Controlling the lattice parameter a of NbCr2 (cubic Laves) through the share of Cr replaced by Mo

A search was made for the share of Cr replaced by Mo at which the lattice parameter a of NbCr2 (cubic Laves) equals 7.38 Å to within 0.03 Å, using PBEsol as implemented in the unnamed code. Only the settings 0, 25, 50, 75 and 100 % can be examined, as the runs are restricted to these values.

At 75 %, the initial run yields 7.26 Å. To learn how the value responds, a second run at 25 % follows the first, too low, result. It gives 7.01 Å. According to a linear estimate from the last two runs, the target lies near 99 %. At 100 %, the nearest setting available, the calculation yields 7.38 Å. This lies within the tolerance, and the search ended there.